Let us ask at what biaxial strain in the (010) plane the band gap of AlIn3Sb4 (Cm) equals 0.247 eV, allowing a tolerance of 0.030 eV. The answer comes from calculations with HSE06, made in VASP. A word on the structures: they were relaxed with r2SCAN before the calculations reported here. Only a discrete set of settings can be examined here, namely 0, +1, +2 and +3 %.

A first calculation at 0 % yields 0.745 eV.

The first run used a setting at one end of the available range, and its value came out too high. Only the settings on one side of it therefore remain, and the next is +1 %, which gives 0.589 eV.

A straight line through the last two points meets the target at about +3.2 %. The nearest available setting, +3 %, yields 0.240 eV.

With this result inside the tolerance, the search is complete. It took three runs.